Target: an ionisation energy of 6.3 eV ± 0.1 eV, sought among 11 films that contain sulfur. Each candidate is a separate PBEsol calculation in GPAW 26.7.0. Earlier calculations give the following values of mean nearest-neighbour distance for the candidates:

| candidate | crystal structure | film | mean nearest-neighbour distance (Å) |
|---|---|---|---|
| CuAsS(010) | Pnma | 5.6 Å | 2.20 |
| Zn2TeS(11-20) | P3m1 | 8.1 Å | 2.35 |
| BaCu2S2(100) | I4/mmm | 5.8 Å | 2.42 |
| Os3Se4S2(001) | – | 9 Å, S at the surface | 2.36 |
| Pb3SeS2(110) | I4/mmm | 9.0 Å | 2.88 |
| InAgS2(110) | I-42d | 4.1 Å | 2.41 |
| BeS(10-10) | wurtzite | 14.8 Å | 2.06 |
| Bi2SO2(100) | I4/mmm | 3.8 Å | 2.25 |
| Zn3HgS4(010) | Cm | 9.6 Å | 2.31 |
| GeSn2Te2S(11-20) | P3m1 | 6.3 Å | 2.66 |
| ZnCu2GeSe2S2(110) | Pmn2_1 | 10.0 Å | 2.27 |

Among films that contain sulfur, a larger mean nearest-neighbour distance has mostly gone with a lower ionisation energy in earlier results. The search used this as a guide. The first candidate is GeSn2Te2S(11-20), with an ionisation energy of 4.5 eV. To bring the value up, a candidate with a smaller mean nearest-neighbour distance is needed. CuAsS(010), whose mean nearest-neighbour distance is 2.20 Å, gives 5.0 eV. As the result falls short of the target, the next candidate has a smaller mean nearest-neighbour distance. BeS(10-10) (2.06 Å) yields 6.3 eV. The search ends with this crystal, whose result is within the tolerance.